Which thickness of a film with (010) faces brings the mean nearest-neighbour distance of TiTa (Cmmm) to 2.7305 Å, within 0.0070 Å, can be answered with PBE calculations in Quantum ESPRESSO, and that is what was done here. We can run the calculation at 4.6, 9.3, 13.9 and 18.6 Å and at no other setting.

The first run, at 13.9 Å, gives 2.7592 Å. That is too high, and since a single run does not show which way to go, a second run was made at 18.6 Å, giving 2.7776 Å.

Reversing direction after a step the wrong way, the run at 9.3 Å gives 2.7346 Å. This is close enough to the target of 2.7305 Å, and the search ends after three runs.